## Choice of a crystal among crystals of space group Cm that contain sulfur by band gap

Which of 12 crystals of space group Cm that contain sulfur has a band gap of 4.48 eV, within 0.10 eV? The band gap is calculated with GLLB-SC in GPAW, one candidate at a time. All structures come from an earlier relaxation with r2SCAN.

Known values of the mean atomic mass for all candidates:

| candidate | mean atomic mass (u) |
|---|---|
| Ge2As2Te3S2 | 82 |
| ZnCd3S4 | 66 |
| Zn4Be2Cd3Hg3S12 | 67 |
| Tl3AsSe2S | 125 |
| MgCd5S6 | 65 |
| ZnCd5SeS5 | 72 |
| Cd3SeS2 | 80 |
| Mg3ZnSeS3 | 39 |
| Cd3HgSe2S2 | 95 |
| MgCd5SeS5 | 69 |
| Mg3ZnSe3S | 51 |
| Zn2SeS | 60 |

For crystals of space group Cm that contain sulfur, earlier results link a higher mean atomic mass to a smaller band gap in most cases. The choice of the next candidate follows this trend.

For the first candidate, Cd3HgSe2S2, the band gap comes out as 1.12 eV. The result is too low. A crystal with a lower mean atomic mass follows, Mg3ZnSeS3 at 39 u, and gives 4.51 eV. This is the crystal that was looked for, and the search stops here.